HfB2 (P6/mmm): finding the thickness of a film with (11-20) faces that gives a chosen surface energy

For HfB2 (P6/mmm), the aim is a surface energy of 3.786 J/m² within 0.004 J/m². The thickness of a film with (11-20) faces is varied, and each setting is calculated with r2SCAN in the unnamed code. The available settings for this search are 6.3, 7.8, 9.4 and 10.9 Å, so the answer has to be taken from these alone.

The first run, at 6.3 Å, gives 3.707 J/m². Since the value from the first run is too low and that run already used the end of the range, every remaining candidate lies on one side. The next candidate, 7.8 Å, gives 3.738 J/m².

The last step went the right way but not far enough, so the next run is at 10.9 Å, further on. It gives 3.789 J/m². This is within the tolerance, and the search ends with three runs in total.